# Which of the crystals that contain tantalum has the wanted mean nearest-neighbour distance

The task: among 11 crystals that contain tantalum, find one with a mean nearest-neighbour distance of 2.289 Å, within 0.020 Å. Each candidate is calculated in turn with TPSS in VASP 6.6.1. Known beforehand is the mean atomic mass of each candidate:

| candidate | mean atomic mass (u) |
|---|---|
| TaGe (rock salt) | 126.79 |
| HfTaC2 (R-3m) | 95.87 |
| TaNb (P4/mmm) | 136.93 |
| Hf3TaC4 (Pm-3m) | 95.56 |
| TaRh2Ir (P4/mmm) | 144.75 |
| TaCo2Ir (P4/mmm) | 122.76 |
| Ba2TaGaO6 (P4/mmm) | 62.13 |
| ZrTaNb2N4 (P3m1) | 64.25 |
| TaNb2Mo3 (P4/mmm) | 109.10 |
| TaFeSb (half-Heusler) | 119.52 |
| TaS (NiAs type) | 106.50 |

Among crystals that contain tantalum, a higher mean atomic mass mostly goes with a larger mean nearest-neighbour distance. Earlier results show this. We use it to pick the next candidate.

First up: TaNb2Mo3, with a mean nearest-neighbour distance of 2.784 Å. That is too high. So a crystal with a lower mean atomic mass comes next: Ba2TaGaO6, whose mean atomic mass is 62.13 u. It gives 2.151 Å. A straight line through the last two results puts the target at a mean atomic mass of about 72.37 u. Of those left, ZrTaNb2N4 comes nearest, at 64.25 u. It gives 2.223 Å. The value is below the target. Next is Hf3TaC4, with a higher mean atomic mass of 95.56 u. It gives 2.295 Å. That is close enough to 2.289 Å. The search ends after four runs.